A target minimum direct gap among crystals that contain germanium

The task is to find, among 13 crystals that contain germanium, a crystal with a minimum direct gap of 4.099 eV, to within 0.100 eV. Each candidate is calculated separately with GLLB-SC in GPAW. The crystal structures were relaxed with PBE+D3(BJ) before these calculations. The following table gives the known mean atomic mass for each candidate.

| candidate | structure | mean atomic mass (u) |
|---|---|---|
| GeSn3Se4S4 | P3m1 | 73 |
| Si4GeC7 | P-6 | 22 |
| MgGeO3 | P4mm | 29 |
| HfTiGe2O8 | Pmm2 | 42 |
| HfTi2GeO8 | Pmm2 | 40 |
| GeSe2 | Ibam | 77 |
| ZrGeTe4 | Cmc2_1 | 112 |
| GePbAsP | R3m | 96 |
| MoGeN2F4 | Amm2 | 34 |
| GeS2 | P4_2/nmc | 46 |
| GeC | R-3m | 42 |
| ZrHfGe2O8 | Pmm2 | 45 |
| SiGeAs2Cl2 | C2 | 54 |

For crystals that contain germanium, earlier results link a higher mean atomic mass to a smaller minimum direct gap in most cases. The choice of candidates follows this rule.

1. First we calculate HfTi2GeO8: the minimum direct gap is 4.332 eV.
2. The result exceeds the target. We pick a crystal with a higher mean atomic mass, ZrHfGe2O8 at 45 u, and obtain 2.657 eV.
3. The result falls short of the target. We pick a crystal with a lower mean atomic mass, HfTiGe2O8 at 42 u, and obtain 4.154 eV.

This crystal meets the target of 4.099 eV, and the search stops here.